The search covers 9 crystals that contain hafnium and stops at one whose mean nearest-neighbour distance is 2.531 Å, within 0.020 Å. Calculations use PBEsol in SIESTA, one candidate per run.

Each candidate's mean atomic mass is available in advance and appears in the table below.

| candidate | structure | mean atomic mass (u) |
|---|---|---|
| Hf3Ni2Si3 | Cmcm | 92.1 |
| Sr3Hf2SnO9 | P4/mmm | 58.8 |
| BaHf2PbO6 | Pmm2 | 79.8 |
| ZrHfSi2S2 | Imma | 65.0 |
| ZrHfO4 | Cmmm | 55.6 |
| Zr3Hf2O10 | C2/m | 52.7 |
| HfTiW2Si4 | Pmm2 | 88.3 |
| Zr4HfN5 | I4/mmm | 61.3 |
| HfPtSi | half-Heusler | 133.9 |

Earlier results for crystals that contain hafnium show that those with a higher mean atomic mass mostly have a larger mean nearest-neighbour distance. The search uses this to choose the next candidate.

The first candidate is Zr3Hf2O10, with a mean nearest-neighbour distance of 2.182 Å.

Too low. The next candidate, Hf3Ni2Si3, has a higher mean atomic mass of 92.1 u and gives 2.439 Å.

Since the value is below the target, a crystal with a higher mean atomic mass is chosen next. This is HfPtSi, at 133.9 u, and it gives 2.619 Å.

The search ends without a match. Based on the results so far and the rule that guided the search, the wanted crystal should have a mean atomic mass between 92.1 u and 133.9 u, but none of the untried candidates falls in this range. The closest result came from HfPtSi, with 2.619 Å.